### Setting the mean nearest-neighbour distance of Sn2SeS3 (P2_1/m) by varying the biaxial strain in the (001) plane

At which biaxial strain in the (001) plane does the mean nearest-neighbour distance of Sn2SeS3 (P2_1/m) reach 2.5927 Å, within 0.0010 Å? Runs with PBE+D3(BJ) in VASP answer this. The available settings are -2.25, -1.5, -0.75 and 0 %. No other setting can be run.

A first run at 0 % yields 2.6067 Å.
It is known that stretching a crystal usually moves its atoms apart. Because the current value is too high, the next run used -1.5 % and obtained 2.5921 Å.
That result is within the tolerance, and the search stops after two runs.
Interpolating between the runs places exactly 2.5927 Å near -1.438 %.